The aim here is to find the pressure for which CdS (wurtzite) has a c-axis lattice thermal conductivity at 300 K of 15.4 W/(m K), to within 0.1 W/(m K). Calculations were carried out with UPET at the PET-OMat-S level. Runs are available at 0, 1, 2 and 4 GPa and at no other settings.

We began at 0 GPa, which yields 15.7 W/(m K). Since the first run was made at an extreme setting and the value obtained was too high, the remaining settings all lie on one side. Of these, 2 GPa is the next, and it gives 14.5 W/(m K). As the target falls between the results for 0 GPa and 2 GPa, the next run was placed at 1 GPa. The value obtained is 15.4 W/(m K). This lies within the tolerance, and the search ends here.